For SrCu2O2 (I4_1/amd) we ask which biaxial strain in the (001) plane gives a volume per atom of 14.90 Å³ within 0.03 Å³. The answer comes from a series of PBE calculations carried out in VASP 6.6.1. The available settings are -1.6, -0.8, 0, +0.8 and +1.6 %, and no others can be used for a run.

We start at 0 % and obtain 15.20 Å³.

At this point the value is too high. Recall that stretching a crystal usually gives it more volume. Following this, we move to -0.8 %, which gives 15.04 Å³.

A straight line through the last two runs reaches the target at about -1.50 %. The nearest setting available is -1.6 %, and it gives 14.89 Å³.

This is close enough to 14.90 Å³, so the search is complete after three runs.